### Searching among crystals of space group P4/mmm that contain platinum for a given transverse speed of sound

Our search covers 16 crystals of space group P4/mmm that contain platinum. The target is a transverse speed of sound of 1.874 km/s with a tolerance of 0.020 km/s. Each step is one calculation with EAM in LAMMPS.

The mean atomic mass is already known for every candidate. It is listed below.

```json
[
  {"candidate": "FeNiPdPt", "mean atomic mass (u)": 104.01},
  {"candidate": "NiPt2W", "mean atomic mass (u)": 158.17},
  {"candidate": "Fe5Pd4Pt", "mean atomic mass (u)": 90.00},
  {"candidate": "Co7Pd6Pt", "mean atomic mass (u)": 89.01},
  {"candidate": "CoNi2Pt3", "mean atomic mass (u)": 126.93},
  {"candidate": "FeCo2Pt", "mean atomic mass (u)": 92.20},
  {"candidate": "NiPt", "mean atomic mass (u)": 126.89},
  {"candidate": "PdPt", "mean atomic mass (u)": 150.75},
  {"candidate": "Fe4Ni3Pt", "mean atomic mass (u)": 74.32},
  {"candidate": "Co6NiPt", "mean atomic mass (u)": 75.92},
  {"candidate": "Fe6CoPt", "mean atomic mass (u)": 73.64},
  {"candidate": "Fe3Pd4Pt", "mean atomic mass (u)": 98.54},
  {"candidate": "Fe3Pd2Pt", "mean atomic mass (u)": 95.91},
  {"candidate": "NiCu6Pt", "mean atomic mass (u)": 79.38},
  {"candidate": "Fe4CoPt5", "mean atomic mass (u)": 125.77},
  {"candidate": "Fe2NiPt", "mean atomic mass (u)": 91.37}
]
```

A trend from earlier results guides the choice. Among crystals of space group P4/mmm that contain platinum, those whose mean atomic mass is higher mostly have a transverse speed of sound that is lower. The first candidate is Fe2NiPt, which gives 1.800 km/s. That is too low, so next we pick a crystal with a lower mean atomic mass: Co7Pd6Pt, at 89.01 u. It gives 2.389 km/s. Too high. To bring the value down, we move to a higher mean atomic mass. The next candidate is Fe5Pd4Pt with 90.00 u, and it gives 2.228 km/s. In all, three runs were made, and none produced the crystal we were after. The rule that steered the search, read together with these results, places the wanted mean atomic mass between 90.00 u and 91.37 u. No untried candidate has a value there. The closest was Fe2NiPt, at 1.800 km/s.